The goal is a density of 5.066 g/cm³, within 0.300 g/cm³. We test 10 crystals that contain cobalt one by one, using MACE-MPA-0 in MACE.

Below, each candidate appears with its known mean atomic mass.

```
candidate,structure,mean atomic mass (u)
CoAgRu2,P6/mmm,92.24
Na5CoSO2,P4/mmm,26.44
VCoNiRuSi8,Cm,41.19
Al7CoCu4,Cmm2,41.83
Co2Cu4PdPt,P4mm,84.19
CoSb2,Pnnm,100.82
Fe7Co5NiPt,Amm2,67.10
TaCrCo,P3m1,97.29
Fe5CoRh4,P4/m,74.98
Fe2CoNi3Pt2,C2/m,92.11
```

Among crystals that contain cobalt, those with a higher mean atomic mass mostly have a higher density, according to earlier results. The search uses this trend.

A first calculation, for Co2Cu4PdPt, gives 10.957 g/cm³.

This is too high, so a crystal with a lower mean atomic mass is next: Al7CoCu4, with 41.83 u. It gives 4.892 g/cm³.

The result is close enough to 5.066 g/cm³, so this is the crystal looked for.